We want the minimum direct gap of Sn (diamond) to come to 0.50 eV, give or take 0.06 eV, and we look for the thickness of a hydrogen-capped film with (110) faces that does this. Each run is a PBEsol calculation in Quantum ESPRESSO. We can only run the calculation at the following settings: 4.6, 6.9, 9.3 and 11.6 Å.

Our first calculation is at 4.6 Å. It gives 1.57 eV. With the first run at one end of the range giving too high a value, the search can only continue toward the other end. The next step is 6.9 Å, which yields 0.91 eV. The direction was right, the step too short. At 9.3 Å, further on, the result is 0.53 eV. With this, we are within the tolerance of the target, and no further runs are needed.